At which strain along [100] under uniaxial stress does Sc2GaN3 (Immm) attain a mean nearest-neighbour distance of 2.184 Å, within 0.002 Å? The question was addressed by a series of PBEsol calculations in VASP 6.6.1. No settings other than 0, +1.2, +2.4 and +3.6 % are accessible in the calculations.

The first run, at 0 %, gave 2.169 Å. Because stretching a crystal usually moves its atoms apart, a result that is too low indicates on which side the next setting lies. +2.4 % was therefore run, giving 2.198 Å.

Joining the last two results by a straight line puts the target at roughly +1.2 %. At +1.2 %, the nearest available setting, the result was 2.183 Å. This is within the tolerance of the target, and the search was ended after three runs.